The question addressed here is which of 10 crystals of space group I222 has a formation energy of -0.58 eV/atom, within 0.02 eV/atom. The formation energy is calculated with PET-MAD-S 1.6 in UPET, one candidate at a time.

For each candidate, the mean nearest-neighbour distance has been obtained in earlier calculations. These values are as follows.

```json
[
  {"candidate": "GaInTe2", "mean nearest-neighbour distance (Å)": 2.885},
  {"candidate": "CaAu2SiS4", "mean nearest-neighbour distance (Å)": 2.277},
  {"candidate": "BaTiAg2Se4", "mean nearest-neighbour distance (Å)": 2.577},
  {"candidate": "Na4VSbAs4", "mean nearest-neighbour distance (Å)": 2.635},
  {"candidate": "SrAu2SiS4", "mean nearest-neighbour distance (Å)": 2.308},
  {"candidate": "Na4TaSbAs4", "mean nearest-neighbour distance (Å)": 2.678},
  {"candidate": "GaInSe2", "mean nearest-neighbour distance (Å)": 2.671},
  {"candidate": "GaInS2", "mean nearest-neighbour distance (Å)": 2.544},
  {"candidate": "Na4NbSbAs4", "mean nearest-neighbour distance (Å)": 2.686},
  {"candidate": "Au2SiPbS4", "mean nearest-neighbour distance (Å)": 2.296}
]
```

In earlier results for crystals of space group I222, the mean nearest-neighbour distance and the formation energy mostly rise together: a larger mean nearest-neighbour distance goes with a higher formation energy. This is used to select candidates. The first crystal calculated is CaAu2SiS4, with the result -0.91 eV/atom. The result lies below the target. Moving to a larger mean nearest-neighbour distance, the next candidate is GaInS2, at 2.544 Å, and it gives -0.58 eV/atom. The search is complete, since this crystal meets the target, -0.58 eV/atom.